This section determines the pressure for which SrZrAl2O6 (R32) has a volume per atom of 9.824 Å³, with a tolerance of 0.040 Å³. The calculations were done with LAMMPS 22 Jul 2025 at the rigid-ion Morse level. Settings other than 0, 4, 8, 12 and 16 GPa cannot be run.

At 4 GPa, the calculated value is 10.191 Å³.

The current result is too high. Since pressure lowers the volume per atom, the next run uses 8 GPa, on the side this indicates. It gives 10.008 Å³.

A straight line through the last two runs reaches the target at about 12.0 GPa. The nearest available setting is 12 GPa, which gives 9.842 Å³.

This is within the tolerance, and the search ends.